At which share of Sn replaced by Zr does the band gap of Si2GeSn3N8 (Pm) reach 1.56 eV, within 0.01 eV? We answer this with PBEsol calculations in CP2K. Only a fixed set of settings can be used. These are 0, 33.3, 66.7 and 100 %.

The first setting is 33.3 %. It gives 1.47 eV. We are below the target. To find the direction, we also run at 0 %. This gives 1.38 eV. We draw a straight line through the last two results. It meets the target near 67 %. We run at 66.7 %, the closest setting, and get 1.57 eV. This is close enough to 1.56 eV. The search ends after three runs.

The runs are summed up in the table that follows. They appear in the order in which they were made.

```
share replaced (%)  band gap (eV)
33.3                         1.47
0                            1.38
66.7                         1.57
```